Screening crystals of space group I-42d for a specified minimum optical phonon frequency

The aim is to identify, among 13 crystals of space group I-42d, a crystal whose minimum optical phonon frequency is 150.65 cm⁻¹ to within 9.00 cm⁻¹. Candidates are calculated one after another with r2SCAN using the unnamed code.

The mean nearest-neighbour distance of each candidate is known from earlier calculations and is listed below.

| candidate | mean nearest-neighbour distance (Å) |
|---|---|
| NaAlS2 | 2.3872 |
| LiAlO2 | 1.8219 |
| GeS2 | 2.2279 |
| NaGaS2 | 2.4037 |
| TlAgSe2 | 2.6549 |
| Al2GeSe | 2.4590 |
| GePbP2 | 2.4819 |
| In2BiAs | 2.7276 |
| MgGeAs2 | 2.4822 |
| NaInS2 | 2.5463 |
| MgGeN2 | 1.9222 |
| LiAlSe2 | 2.4356 |
| NaPN2 | 1.8288 |

Among crystals of space group I-42d, a larger mean nearest-neighbour distance has mostly gone with a lower minimum optical phonon frequency in earlier results, and the search uses this as a guide. The search starts with In2BiAs, which gives 33.39 cm⁻¹. Since the result is below target, GeS2 is chosen for its smaller mean nearest-neighbour distance of 2.2279 Å. It gives 101.54 cm⁻¹. The straight line through the two most recent results reaches the target at a mean nearest-neighbour distance of about 1.8678 Å. NaPN2, whose mean nearest-neighbour distance of 1.8288 Å is nearest, yields 149.69 cm⁻¹. The result is close enough to 150.65 cm⁻¹, so this is the crystal that was looked for. The search took three runs.